**Search over strain along [010] under uniaxial stress for the volume per atom of Pd3P (Pnma)**

Target: a volume per atom of 14.24 Å³ for Pd3P (Pnma), to within 0.01 Å³. Variable: strain along [010] under uniaxial stress. Calculations: PBEsol, VASP. Calculations are available only at -1.6, -0.8, 0, +0.8 and +1.6 %.

The first run, at 0 %, gives 14.27 Å³.

It is known that stretching a crystal usually gives it more volume. As the value so far is too high, the search continued with -0.8 %. The result was 14.24 Å³.

The run at -0.8 % gives 14.24 Å³, which is within tolerance. The search is complete.